Which of 12 crystals of three elements has a refractive index of 2.36, within 0.08? Candidates are calculated one at a time with LDA in Quantum ESPRESSO 7.5. Structure relaxation was done separately, with PBE+D3(BJ). The band gap of every candidate is known from earlier calculations and is listed below.

```
candidate  structure  band gap (eV)
WMoSe4         P-6m2           0.73
CdH2O2         P-3m1           1.46
BiBrO         P4/nmm           2.04
WMoS4          P-6m2           0.73
CaH2O2         P-3m1           4.05
SrHCl         P4/nmm           3.70
ZrPCl           P3m1           1.66
NaHO          P2_1/m           3.19
SrHI          P4/nmm           2.83
RbHO          P2_1/m           2.95
LiHO          P2_1/m           4.39
SrHBr         P4/nmm           3.45
```

Earlier results for crystals of three elements indicate that those with a larger band gap mostly have a lower refractive index, and the search uses this. The first candidate is RbHO, with a refractive index of 1.60. The result lies below the target, so the search moves to a smaller band gap. ZrPCl, at 1.66 eV, gives 3.22. The last two results give a linear estimate of about 2.34 eV for the band gap, so BiBrO, at 2.04 eV, is next. It gives 2.64. This is too high, so the next candidate has a larger band gap: SrHI, with 2.83 eV. It gives 2.16. After four runs, the search stops with no crystal found. The results and the guiding rule place the required band gap between 2.04 eV and 2.83 eV. None of the remaining candidates lies there, and the nearest value obtained is 2.16, for SrHI.